**Crystals that contain iridium: search for a given entropy at 298 K**

We searched 8 crystals that contain iridium for one with an entropy at 298 K of 34.4 J/(K·mol of atoms) (within 0.4 J/(K·mol of atoms)). Candidates were calculated one after another with r2SCAN in VASP. From earlier calculations we had the following values of mean nearest-neighbour distance for the candidates.

| candidate | structure | mean nearest-neighbour distance (Å) |
|---|---|---|
| IrSbSe | P2_13 | 2.5820 |
| NiIrSi4 | P4/mmm | 2.3680 |
| PtIrSi | half-Heusler | 2.4436 |
| NiIr3Si8 | Pm-3m | 2.3637 |
| Co3IrSi4 | R3 | 2.3234 |
| IrSbTe | P2_13 | 2.6667 |
| IrSbS | P2_13 | 2.4847 |
| Ni3IrSi8 | Pm-3m | 2.3488 |

Among crystals that contain iridium, a larger mean nearest-neighbour distance had mostly gone with a higher entropy at 298 K in earlier results, and we chose candidates accordingly. The first candidate was NiIrSi4, and its entropy at 298 K came out as 22.9 J/(K·mol of atoms). The value was below the target. We moved to a larger mean nearest-neighbour distance and took IrSbTe (2.6667 Å), which gave 34.2 J/(K·mol of atoms). This was the crystal we were looking for, so the search ended after two runs.